We ask at which pressure the density of InAlN2 (P-4m2) reaches 5.584 g/cm³, within 0.009 g/cm³. PBEsol calculations in Quantum ESPRESSO answer this. Calculations are available only at 0, 1.5, 3 and 6 GPa.

A first run at 0 GPa yields 5.535 g/cm³. The value so far is too low. Since pressure raises the density, the next run uses 1.5 GPa. It gives 5.584 g/cm³. This value is close enough to 5.584 g/cm³. The search is complete after two runs.